At which pressure does CaSe (rock salt) attain a mean nearest-neighbour distance of 2.9367 Å, within 0.0050 Å? The question was addressed by a series of PBEsol calculations in ABINIT. Calculations are available only at 0, 1.5, 3 and 6 GPa.

The first run, at 3 GPa, gave 2.8832 Å.

Because pressure usually brings the atoms closer together, a result that is too low indicates on which side the next setting lies. 0 GPa was therefore run, giving 2.9334 Å.

This is within the tolerance of the target, and the search was ended after two runs.